# A search by minimum direct gap among crystals of four elements

Search among 14 crystals of four elements for a minimum direct gap of 1.606 eV, within 0.060 eV. Each minimum direct gap is calculated separately, with LDA in CP2K 2026.2.

Below is the mean nearest-neighbour distance for each candidate, taken from earlier calculations.

```
candidate    structure  mean nearest-neighbour distance (Å)
Sc2Sb2Te3S3         Cm                               2.6683
Al2GaBAs4         Pmm2                               2.3205
BiSb3Te3S3          Cm                               2.8494
CdPb2SeS2         P3m1                               2.8205
Hg2Pb2Te3Se         Pm                               2.8082
Al2B3PN4            Cm                               1.5312
ScAl2InN4         P3m1                               1.9488
Al2Ga2AsP3        Amm2                               2.3547
Bi4BrNO4          C2/m                               2.3158
AlGa2P2N         I-4m2                               2.1769
Mg2ZnC3N6         C2/m                               1.4609
Sc3Ga2InN6          C2                               2.1525
Al5GaSb2P4          Cm                               2.3954
YScAl2N4            Cm                               2.0525
```

Earlier data on crystals of four elements help here. Those with a larger mean nearest-neighbour distance tend to have a smaller minimum direct gap. So the mean nearest-neighbour distance points to the next candidate.

Al5GaSb2P4 is calculated first. It gives 0.656 eV. Too low. Next comes a crystal with a smaller mean nearest-neighbour distance, ScAl2InN4 (1.9488 Å). Result: 1.686 eV. From the last two results, a straight line gives a mean nearest-neighbour distance of about 1.9835 Å. The candidate YScAl2N4, at 2.0525 Å, is nearest. It gives 1.642 eV. This is the crystal that was sought.